This page records a search for the strain along [0001] under uniaxial stress that brings the uniaxial stress of ReMoTe2S2 (P3m1) to -1.2 GPa (tolerance 0.1 GPa), using PBE+D3(BJ) in the unnamed plane-wave code. Runs are possible at -1.6, -0.8, +0.8 and +1.6 % and at no other settings.

The first run, at +1.6 %, gives 1.0 GPa. The result so far is too high. Since more stretching needs more tensile stress, I moved to -0.8 %, which gives -0.6 GPa. Drawing a straight line through the last two results puts the target near -1.70 %. So next is -1.6 %, giving -1.2 GPa. That is close enough to -1.2 GPa, so I ended the search here.